**Screening crystals that contain gallium for a given refractive index**

Using the unnamed code with PBEsol, we calculate the refractive index of 9 crystals that contain gallium one by one until one comes to 2.392, within 0.040.

Known values of the band gap, from earlier calculations, are as follows:

```json
[
  {"candidate": "Al3GaIn2P6", "structure": "Cm", "band gap (eV)": 1.34},
  {"candidate": "Al2GaInS6", "structure": "R3", "band gap (eV)": 1.63},
  {"candidate": "Al3GaIn2N6", "structure": "P1", "band gap (eV)": 1.96},
  {"candidate": "Ga4AsP3", "structure": "Cm", "band gap (eV)": 1.32},
  {"candidate": "Sc3GaN4", "structure": "R-3m", "band gap (eV)": 0.44},
  {"candidate": "YGa4N5", "structure": "C2/m", "band gap (eV)": 1.50},
  {"candidate": "Mg2GaAuS4", "structure": "I-42m", "band gap (eV)": 1.40},
  {"candidate": "Al3GaO6", "structure": "R-3", "band gap (eV)": 4.76},
  {"candidate": "LiGaS2", "structure": "I-42d", "band gap (eV)": 2.99}
]
```

Candidates are chosen using a trend seen in earlier results for crystals that contain gallium. Those with a larger band gap mostly show a lower refractive index. The first candidate is YGa4N5, and its refractive index comes out as 3.039. The result exceeds the target. We move to a larger band gap and take LiGaS2 (2.99 eV), which yields 2.245. Since the value is below the target, we turn to Al3GaIn2N6, with a smaller band gap of 1.96 eV. It returns 2.401. The target is met by Al3GaIn2N6, at 2.401.